The mean nearest-neighbour distance of Pb6Te5Se (P2/m) is to be brought to 3.200 Å, within 0.003 Å, by choosing the shear strain between [100] and [001]. Calculations use PET-MAD-S 1.6 in UPET. Only the settings 0, +1.5, +3 and +4.5 % are available for calculation.

At +3 %, the first run yields 3.185 Å. This is below the target. Since one run gives no direction, a second is made at +4.5 %. The result is 3.164 Å. The last two runs, joined by a straight line, point to about +1.9 %. The closest available setting, +1.5 %, gives 3.201 Å. At +1.5 %, the result of 3.201 Å meets the target. This required three runs.

The table below summarizes the runs described above in their original sequence.

| strain (%) | mean nearest-neighbour distance (Å) |
|---|---|
| 3 | 3.185 |
| 4.5 | 3.164 |
| 1.5 | 3.201 |